Finding the biaxial strain in the (001) plane that sets the minimum direct gap of VTl3Se4 (I-43m)

This search looks for the biaxial strain in the (001) plane at which VTl3Se4 (I-43m) has a minimum direct gap of 1.43 eV, within 0.01 eV. Each run uses PBEsol in GPAW 26.7.0. Runs are available only at -4.5, -3, -1.5 and 0 %.

Run one is at 0 % and gives 1.49 eV.

The starting setting was the most extreme one available. Its value exceeded the target. Settings on the far side do not exist, so the search moved the other way. With -3 %, the value is 1.37 eV.

A linear estimate from the last two runs puts the target near -1.5 %. The closest setting is -1.5 %, which gives 1.43 eV.

This is within the tolerance of the target, so the search stops.